This entry identifies which of 13 crystals that contain carbon has a density of 10.234 g/cm³, within 0.300 g/cm³. It calculates the density for one candidate at a time with r2SCAN in the unnamed plane-wave code.

The table below gives the known mean atomic mass for all candidates.

```
candidate,structure,mean atomic mass (u)
Nb3VCN3,P3m1,48
SnC7,Cm,25
Ta5NbC2N,P1,115
HfTi2CN2,Imm2,52
Si4Ge4PbC,Imm2,62
Hf2Nb2C3,I4/mmm,83
Si4Ge4SnC,Imm2,53
ZrWC,P3m1,96
Ti3Ta3Si2C4,P3m1,66
Hg2C,antifluorite,138
ZrC,rock salt,52
ZnCo6GeC2,P4/mmm,52
Zr3CN2,P-3m1,52
```

In earlier results for crystals that contain carbon, the density is mostly higher when the mean atomic mass is higher. The candidates are chosen with this in mind. The search starts with SnC7, whose density comes out at 4.025 g/cm³. The value is too low, so ZrWC, with a higher mean atomic mass of 96 u, comes next and gives 11.040 g/cm³. By a linear estimate, the target corresponds to a mean atomic mass of about 88 u. Of the candidates left, Hf2Nb2C3 with 83 u comes closest and returns 10.272 g/cm³. This matches the target of 10.234 g/cm³, and the search ends after three runs.